Which of the films that contain gallium has the ionisation energy we need

To find which of 11 films that contain gallium has an ionisation energy within 0.04 eV of 5.65 eV, I calculated the candidates in turn with WC, using SIESTA. I should mention that the geometries were relaxed beforehand with PBE.

I already had the band gap of every candidate from previous calculations, listed below.

```
candidate,crystal structure,film,band gap (eV)
AlGa2N3(11-20),P3m1,4.8 Å,1.29
GaIn2As2N(100),Imm2,7.8 Å,0.76
YSc3Ga2In3N9(010),–,"7 Å, Ga at the surface",0.34
Ga3AlN4(010),Cm,8.0 Å,1.86
Ga2AsP(11-20),R3m,8.0 Å,1.17
GaInO3(0001),R-3,4.8 Å,1.26
Ga2InAs3(11-20),P3m1,6.3 Å,0.44
GaIn4Bi5(100),I-4m2,4.8 Å,0.63
GaBP2(11-20),P3m1,8.8 Å,0.64
GaAlAs2(11-20),R3m,4.1 Å,1.79
AlGaInP3(010),Cm,4.0 Å,2.03
```

The choice was guided by earlier results on films that contain gallium: those with a larger band gap mostly also have a higher ionisation energy. The first candidate was YSc3Ga2In3N9(010). Its ionisation energy is 4.61 eV. That was too low. I tried Ga3AlN4(010) next, with a band gap of 1.86 eV, which is larger, and found 5.74 eV. The last two points, on a straight line, suggest a band gap of about 1.74 eV. Among those left, GaAlAs2(11-20) is nearest with 1.79 eV. It came out at 5.37 eV. After three runs, I have to stop the search without a match. Going by the results so far and the rule I used to pick candidates, the crystal we want should have a band gap between 1.79 eV and 1.86 eV, but none of the candidates I haven't tried yet falls in that range. The closest I got was Ga3AlN4(010)'s, at 5.74 eV.